The question is which strain along [001] under uniaxial stress gives Ba2LaNbO6 (C2/m) a mean nearest-neighbour distance of 2.194 Å, to within 0.001 Å. I answered it with vdW-DF-cx calculations in SIESTA. Runs are only available at -1.5, 0, +1.5 and +3 %.

I started at -1.5 % and got 2.172 Å. Stretching a crystal usually moves its atoms apart. With the current value too low, that points to +1.5 %, and the run there gives 2.187 Å. Drawing a straight line through the last two results gives about +2.9 %. At +3 %, the closest setting, the result is 2.194 Å. Close enough to 2.194 Å, so that ends the search after three runs.